Screening crystals of space group I4/mmm for a target longitudinal speed of sound

The task is to find, among 9 crystals of space group I4/mmm, a crystal whose longitudinal speed of sound is 6.11 km/s, with a tolerance of 0.09 km/s. Each candidate is calculated in turn using MACE-MPA-0 in MACE.

The table below lists the mean nearest-neighbour distance of each candidate, taken from earlier calculations.

```
candidate	mean nearest-neighbour distance (Å)
NbAl5Ni2	2.4939
Ti4NbN5	2.0882
ZrNb2CN2	2.2278
Zr2MoN3	2.2252
Hf4TaC5	2.2792
Ba4HfTi2SnO12	2.1983
FePd3	2.7481
Co4Pd	2.4783
Gd2YO2	2.5886
```

Among crystals of space group I4/mmm, a larger mean nearest-neighbour distance has mostly gone together with a lower longitudinal speed of sound in earlier results, and this is used to choose among the candidates.

For the first candidate, Zr2MoN3, the longitudinal speed of sound comes out at 7.30 km/s. As the result lies above the target, the next choice is Co4Pd, with a larger mean nearest-neighbour distance of 2.4783 Å. It gives 5.76 km/s. The result is below the target. We therefore move to a smaller mean nearest-neighbour distance and take Hf4TaC5 (2.2792 Å), which gives 6.80 km/s. At this point the search stops. To fit, a crystal would need a mean nearest-neighbour distance somewhere between 2.2792 Å and 2.4783 Å, as the rule behind the search and the values obtained so far suggest. None of the untried candidates has a mean nearest-neighbour distance in that interval. The nearest value was 5.76 km/s, for Co4Pd.